At which strain along [1-100] under uniaxial stress does the density of CoPtSeO (R3m) come to 10.10 g/cm³, within a tolerance of 0.01 g/cm³? This is established through calculations with PBE using VASP 6.6.1. Results can be obtained at 0, +0.75, +1.5 and +2.25 %, and at no other settings.

An initial calculation at +1.5 % yields 10.13 g/cm³. It is known that stretching a crystal usually lowers its density. As the value at this stage is too high, the search proceeds to +2.25 %, which gives 10.10 g/cm³. The result is therefore close enough to the target of 10.10 g/cm³, and the search ends after two runs.